## Matching a set density within a group of crystals that contain hafnium

Among 9 crystals that contain hafnium, one with a density of 10.1 g/cm³ (tolerance 0.1 g/cm³) is sought. Each candidate is calculated in turn with SevenNet-0 in SevenNet. Already available for all candidates is the mean atomic mass:

```
candidate   structure  mean atomic mass (u)
YHf2InO7           C2                 61.15
HfSi2SnO8          P3                 40.11
Hf5As5O2         C2/m                108.25
BaSr2Hf3O9     P4/mmm                 66.14
ZrHfTi2N4        P4mm                 52.68
ZrHfCN           P2/m                 73.93
HfTiNbN3         Imm2                 60.21
Zr3HfN4         Pm-3m                 63.52
ZrHfCN            R3m                 73.93
```

In earlier results for crystals that contain hafnium, mean atomic masses and densities mostly rise together, a higher mean atomic mass going with a higher density. This guides the choice.

First: HfSi2SnO8, giving 3.3 g/cm³.

Below the target, so a higher mean atomic mass is needed: Hf5As5O2, at 108.25 u, gives 10.2 g/cm³.

This matches 10.1 g/cm³ within the tolerance, so this crystal is the one looked for.